The question is which of 14 films that contain gallium has an ionisation energy of 5.972 eV, within 0.080 eV. The ionisation energy is calculated for one candidate at a time with r2SCAN in VASP.

Earlier calculations provide the band gap for all candidates, listed here.

| candidate | crystal structure | film | band gap (eV) |
|---|---|---|---|
| Ga3As2P(010) | Imm2 | 11.8 Å | 1.25 |
| Ga5As3P2(100) | Imm2 | 7.9 Å | 1.39 |
| AlGa2As3(010) | Cmc2_1 | 3.5 Å | 2.42 |
| Ga3AlN4(010) | Cm | 7.9 Å | 2.32 |
| GaSb(110) | zinc blende | 6.6 Å | 0.24 |
| GaIn2Sb3(010) | Imm2 | 20.3 Å | 0.45 |
| LuGaO3(11-20) | R3c | 10.8 Å | 3.35 |
| GaCuS2(110) | I-42d | 9.4 Å | 1.76 |
| LiGaO2(010) | Pna2_1 | 9.6 Å | 3.36 |
| GaB2N3(100) | Imm2 | 5.4 Å | 2.74 |
| GaInAg2Se4(100) | I-4 | 9.0 Å | 0.90 |
| AlGaInAs3(010) | Imm2 | 6.2 Å | 0.53 |
| Ga2InSb3(010) | Imm2 | 13.5 Å | 0.73 |
| GaInSb2(100) | Pmn2_1 | 8.9 Å | 0.88 |

Among films that contain gallium, the band gap and the ionisation energy have mostly risen together in earlier results: where the band gap is larger, the ionisation energy is usually higher. The search uses this as a guide. The first candidate is Ga3As2P(010), and its ionisation energy comes out as 5.249 eV. Since the value is too low, a larger band gap is needed. Ga3AlN4(010) has 2.32 eV and gives 5.943 eV. The target is met by Ga3AlN4(010), with 5.943 eV, after two runs in all.